## Search over strain along [010] under uniaxial stress for the uniaxial stress of TaNbN2 (Pmma)

The question was at which strain along [010] under uniaxial stress the uniaxial stress of TaNbN2 (Pmma) reached 4.1 GPa, within 0.4 GPa. It was answered with PET-OMat-S calculations in UPET 0.3.1. Runs were available for -1, -0.5, +0.5 and +1 %, and only for these.

A first run was made at +0.5 %. It gave 2.0 GPa.

The value so far was too low. Because more stretching needs more tensile stress, the next run used +1 %, which gave 4.1 GPa. This lay close enough to 4.1 GPa, and the search was ended after two runs.